# Matching a chosen elastic constant C33 within crystals of space group P4/mmm

The search covers 13 crystals of space group P4/mmm, looking for an elastic constant C33 of 389.3 GPa give or take 10.0 GPa. Each candidate is calculated in turn, with r2SCAN in the unnamed code. Values of mean nearest-neighbour distance for the candidates come from earlier calculations and are given below.

```
candidate  mean nearest-neighbour distance (Å)
KLaHf2Se6                                2.788
SrCaSn2O6                                2.181
TiTaRu2                                  2.679
TiInN2                                   2.214
Ta3GaRu2                                 2.743
AlCo2W                                   2.476
TiIr2W                                   2.736
Ti2TaNbC4                                2.187
CaSn2PbO6                                2.182
Ta2RuW                                   2.762
Nb3Al5                                   2.800
NbAl2Ir                                  2.766
Ge2SeS                                   2.758
```

For crystals of space group P4/mmm, earlier results link a larger mean nearest-neighbour distance with a lower elastic constant C33 in most cases. That trend steers the choice of candidate.

Starting with NbAl2Ir, the result is 262.7 GPa. Too low. The next candidate should have a smaller mean nearest-neighbour distance, so AlCo2W (2.476 Å) is tried. It gives 387.5 GPa. Having found the crystal that meets the target, the search stops after two runs.